This section looks for the shear strain between [100] and [010] at which the mean nearest-neighbour distance of HfTiV2Si4 (Pm) comes to 2.4451 Å (to within 0.0010 Å). The calculations use MACE-MPA-0 in MACE. The choice of settings is limited to 0, +1.5, +3 and +4.5 %, and no further values can be calculated.

The search starts at +4.5 %. The result there is 2.4288 Å. With the first run already at an end of the range and its value too low, there was just one direction left to go. Moving that way to +3 % gave 2.4370 Å. A linear estimate from the last two runs puts the target at roughly +1.5 %. We therefore run at +1.5 %, the closest available setting, and obtain 2.4455 Å. Since this is close enough to 2.4451 Å, the search ends at this point.